A search of crystals of space group R-3 that contain sulfur for a target density

We wish to identify which of 14 crystals of space group R-3 that contain sulfur comes within 0.200 g/cm³ of a density of 7.274 g/cm³. Each candidate is calculated separately in Quantum ESPRESSO with PBEsol.

For every candidate the mean atomic mass is already known, as listed in the following table.

| candidate | mean atomic mass (u) |
|---|---|
| SnPb6S7 | 113.3 |
| CaMo6S8 | 58.2 |
| K6InAuS4 | 56.2 |
| Mg3FeS8 | 32.1 |
| Mn3RuS8 | 43.5 |
| Mo6PbS8 | 69.3 |
| Li6InAuS4 | 40.1 |
| MgSiS3 | 29.7 |
| MgMn4S6 | 39.7 |
| InCu6AuS4 | 68.4 |
| Na6InAuS4 | 48.2 |
| AlGaS3 | 38.6 |
| Mo6SnS8 | 63.4 |
| MgGeS3 | 38.6 |

To choose among the candidates, we can draw on earlier results for crystals of space group R-3 that contain sulfur. In these, crystals with a higher mean atomic mass mostly have a higher density.

The first candidate is MgGeS3, with a calculated density of 3.409 g/cm³. The result falls short of the target. Following the rule of thumb, we move to a higher mean atomic mass and calculate Mo6PbS8, whose mean atomic mass is 69.3 u. The result is 6.323 g/cm³. Because this is too low, the next run is for SnPb6S7, a crystal with a higher mean atomic mass (113.3 u). It yields 7.428 g/cm³. This is the crystal we were looking for, and the search ends here after three runs.